### Finding the pressure that gives Zn3Cd2Te4Se (R3m) a chosen volume per atom

PBEsol calculations in Quantum ESPRESSO are used to find the pressure at which the volume per atom of Zn3Cd2Te4Se (R3m) equals 28.54 Å³ to within 0.05 Å³. Runs are available at 0, 0.5, 1, 1.5 and 2 GPa and at no other settings.

At 0 GPa, the starting point, the calculation yields 29.21 Å³.

The value obtained so far is too high. Since pressure lowers the volume per atom, the next run uses 1 GPa, which gives 28.67 Å³.

The last step did not go far enough, although its direction was right. A run further along, at 2 GPa, yields 28.17 Å³.

With the target between the values at 1 GPa and 2 GPa, the next setting is 1.5 GPa, inside that range, and it yields 28.43 Å³.

The search ends without a match. The target of 28.54 Å³ falls between the results of 1 GPa and 1.5 GPa, which are adjacent among the available settings, yet neither comes within the tolerance. Of the two, 1.5 GPa is closer, at 28.43 Å³, and linear interpolation puts the target near 1.27 GPa.